The search covers 11 crystals that contain titanium. Target: a density of states near the Fermi level of 0.638 states/eV per atom, within 0.020 states/eV per atom. Each candidate is calculated in turn, with PW91 in SIESTA 5.4.2.

Earlier calculations give the mean nearest-neighbour distance of each candidate:

| candidate | mean nearest-neighbour distance (Å) |
|---|---|
| HfTiSi4 (F222) | 2.6021 |
| TiW4 (C2/m) | 2.7342 |
| TiGa (P4/mmm) | 2.8169 |
| ZrTiN2 (P-6m2) | 2.2033 |
| TiPd2IrSi4 (Pm) | 2.4978 |
| Ti3VC2N2 (Cm) | 2.1019 |
| TiRu (CsCl type) | 2.6733 |
| TiB (rock salt) | 2.2657 |
| TiZn3 (Cu3Au type) | 2.7610 |
| HfTi2NbN4 (P2/m) | 2.1697 |
| TiCu (P4/mmm) | 2.7194 |

Earlier results cover crystals that contain titanium. In these, the density of states near the Fermi level is mostly higher where the mean nearest-neighbour distance is larger. The search uses this as a guide.

The opening candidate, TiGa, yields 0.718 states/eV per atom.

The result exceeds the target. So the search moves to a smaller mean nearest-neighbour distance, picking TiW4 (2.7342 Å). The result is 0.645 states/eV per atom.

This is the crystal sought. The search ends.